**ZnS (zinc blende): choice of strain along [110] under uniaxial stress for a target mean nearest-neighbour distance**

Question: which strain along [110] under uniaxial stress brings the mean nearest-neighbour distance of ZnS (zinc blende) to 2.3476 Å, within 0.0006 Å? Method: PBE in Quantum ESPRESSO 7.5. Runs are available only at -2.4, -1.6, -0.8 and 0 %.

The first run, at 0 %, gives 2.3606 Å. So far the result is too high. Since stretching a crystal usually moves its atoms apart, the search moves to -1.6 %. The value there is 2.3518 Å. By a straight line through the last two results, the target lies at about -2.36 %. -2.4 % is the nearest setting that can be used. It gives 2.3476 Å. The result meets the target within the tolerance. No further runs are needed.